This search targets a volume per atom of 12.0 Å³ (within 0.7 Å³) among 13 crystals that contain zinc. I calculate candidates one by one with r2SCAN in the unnamed plane-wave code.

For guidance, the table below gives the known mean atomic mass of each candidate.

| candidate | structure | mean atomic mass (u) |
|---|---|---|
| ZnCd3HgTe5 | Cm | 124 |
| Zn2GePbP4 | I-4 | 67 |
| ZnCu2GeTe4 | I-4 | 97 |
| Ta2ZnMo | Heusler | 131 |
| Zn2SiSnP4 | I-4 | 50 |
| MgZn3O4 | I-42m | 36 |
| Zn3CdSeS3 | P3m1 | 60 |
| Zn5Te2S3 | R3m | 68 |
| Zn2CdHg3Te3S3 | Cm | 110 |
| Zn2GeO3 | P6_3mc | 42 |
| Zn3AlInO6 | R3m | 39 |
| Zn2AlAgS4 | I-42m | 49 |
| TiZnCu2Se2S2 | Ama2 | 58 |

Earlier results for crystals that contain zinc show that those with a higher mean atomic mass mostly have a larger volume per atom. I use this trend to guide the choice of the next candidate.

A first calculation for Zn2SiSnP4 yields 20.7 Å³. With the result above the target, I move to MgZn3O4, whose mean atomic mass of 36 u is lower. The calculation gives 11.8 Å³. The value agrees with 12.0 Å³ within the tolerance, so this crystal is the answer to the search.